At which thickness of a film with (110) faces does the density of states near the Fermi level of LaHg (CsCl type) reach 1.163 states/eV per atom, within 0.006 states/eV per atom? LDA calculations in CP2K 2026.2 are used to find out. All structures were taken from an earlier relaxation with PBE. Calculations are available only at 8.3, 11.1, 13.8 and 16.6 Å.

The search begins at 11.1 Å, with a result of 1.243 states/eV per atom.

The result is above the target. A run at 8.3 Å shows which way to move, giving 1.161 states/eV per atom. With the result this close to 1.163 states/eV per atom, within the tolerance, no further runs are needed. The search took two runs.